# Locating a required lattice parameter a among crystals of space group Fd-3m that contain oxygen

From a set of 12 crystals of space group Fd-3m that contain oxygen, a crystal with a lattice parameter a of 10.526 Å, within 0.020 Å, is to be found. For this, MACE-MPA-0 calculations in MACE are carried out on one candidate after another. For all candidates, the mean atomic mass is available beforehand, as listed below.

| candidate | mean atomic mass (u) |
|---|---|
| MgNiO2 | 28.7 |
| Ta2Cd2O7 | 63.5 |
| CsOs2O6 | 67.7 |
| Cd2Sb2O7 | 52.8 |
| Cd2As2O7 | 44.2 |
| Lu2Pb2O7 | 79.7 |
| Pb2As2O7 | 61.5 |
| Ge2Bi2O7 | 61.4 |
| KTe2O6 | 43.4 |
| Ti2Bi2O7 | 56.9 |
| RbOs2O6 | 62.4 |
| Cd2Bi2O7 | 68.6 |

The choice of the next candidate is guided by earlier results for crystals of space group Fd-3m that contain oxygen, in which a higher mean atomic mass is mostly accompanied by a larger lattice parameter a. For Ti2Bi2O7, the first candidate, the result is 10.390 Å. The result lies below the target. Moving to a higher mean atomic mass, the next candidate is Pb2As2O7 (61.5 u), which gives 10.476 Å. A linear estimate through the last two points indicates a mean atomic mass of about 64.2 u for the target. The remaining candidate nearest to this is Ta2Cd2O7, at 63.5 u, which gives 10.529 Å. The crystal thus meets the target of 10.526 Å, and the search concludes.